We search 10 sheets that contain sulfur for a crystal with an interlayer binding energy of 0.3114 J/m², accepting deviations up to 0.0200 J/m². Each candidate is calculated separately with MACE-MPA-0+D3(BJ) in MACE.

Earlier calculations provide the layer spacing for every candidate, and these values are collected in the table below.

| candidate | form | layer spacing (Å) |
|---|---|---|
| SiSnCS | turned 180°, Sn over Sn | 7.4044 |
| SnS2 | parallel, S over S | 6.3426 |
| ZrS2 | parallel, S over a deeper S | 5.7492 |
| WSeS | parallel, S over W | 6.2411 |
| GaInS2 | parallel, S over a hollow | 7.9781 |
| MoTeS | turned 180°, S over Te | 7.0395 |
| MoS2 | parallel, S over S | 6.5024 |
| WS2 | turned 180°, S over W | 6.1138 |
| WTeS | turned 180°, S over a hollow | 6.4291 |
| GaInSeS | turned 180°, Se over S | 8.6368 |

For sheets that contain sulfur, earlier results indicate that a larger layer spacing mostly comes with a lower interlayer binding energy, so the next candidate is picked accordingly.

As the first candidate we take WSeS. Its interlayer binding energy comes out at 0.5359 J/m². To bring the value down toward the target, a crystal with a larger layer spacing is chosen next: SiSnCS, at 7.4044 Å, which gives 0.2409 J/m². The straight line through the last two results hits the target near 7.1264 Å in layer spacing. Of the crystals left, MoTeS is nearest, with 7.0395 Å. It comes out at 0.2944 J/m². This lies within the tolerance around the target of 0.3114 J/m², so this crystal is the one sought, found after three runs.